## Finding a crystal with a given formation energy among crystals that contain tantalum

This study searches among 10 crystals that contain tantalum for one with a formation energy of -2.635 eV/atom, to within 0.100 eV/atom, calculating candidates one by one with PBEsol in VASP.

Each candidate's mean atomic mass, which is already available, is given in the table below.

```json
[
  {"candidate": "NaTaO3 (R-3)", "mean atomic mass (u)": 50},
  {"candidate": "Ta2VC3 (I4/mmm)", "mean atomic mass (u)": 75},
  {"candidate": "Ba2TaAlO6 (Fm-3m)", "mean atomic mass (u)": 58},
  {"candidate": "TaW2N3 (Amm2)", "mean atomic mass (u)": 98},
  {"candidate": "Ta2FeRuPb4O12 (I4/mmm)", "mean atomic mass (u)": 77},
  {"candidate": "TiTaNb2Co8 (P3m1)", "mean atomic mass (u)": 74},
  {"candidate": "Ba2TaAsO6 (Fm-3m)", "mean atomic mass (u)": 63},
  {"candidate": "NaNdTa2O6 (Fm-3m)", "mean atomic mass (u)": 63},
  {"candidate": "Ta2Cu3 (P4/nmm)", "mean atomic mass (u)": 111},
  {"candidate": "Zr4Ta3N7 (C2/m)", "mean atomic mass (u)": 72}
]
```

The search is guided by a trend seen in earlier results for crystals that contain tantalum, where a higher mean atomic mass mostly comes with a higher formation energy. For TaW2N3, the first candidate, the result is -0.650 eV/atom. To bring the value down toward the target, we move to a lower mean atomic mass with Ba2TaAsO6, whose mean atomic mass is 63 u. Its result is -2.605 eV/atom. This crystal is therefore the one that was looked for, and the search ends here.